# Search for a target volume per atom among crystals that contain lead

We looked for a volume per atom of 32.0 Å³, within 0.7 Å³, among 13 crystals that contain lead. One candidate at a time was calculated with r2SCAN in VASP. The mean atomic mass of each candidate is already known and is listed below.

| candidate | mean atomic mass (u) |
|---|---|
| Mg2PbSe2S (Cmc2_1) | 74 |
| Pb3SeS2 (I4/mmm) | 127 |
| KTlPb2I6 (Amm2) | 142 |
| PbH2 (rutile) | 70 |
| TaFePb2O6 (C2/m) | 75 |
| ZnPbTeS (P4/mmm) | 108 |
| CdPb3Te3Se (Pmmm) | 149 |
| Sn5PbS6 (C2/m) | 83 |
| Mg2GePbO4 (Cm) | 49 |
| Be3Pb3Se4S2 (P4mm) | 86 |
| CaSn2PbO6 (P4/mmm) | 58 |
| Au3Pb (Fm-3m) | 200 |
| SiGePb2 (C222) | 129 |

Earlier results for crystals that contain lead show that those with a higher mean atomic mass mostly have a larger volume per atom. This trend guides the choice of candidates. For the first candidate, Pb3SeS2, the volume per atom came out as 27.6 Å³. The value was too low. The next candidate, CdPb3Te3Se, has a higher mean atomic mass of 149 u, and it gave 31.7 Å³. It is therefore the crystal that was looked for. The search required two runs.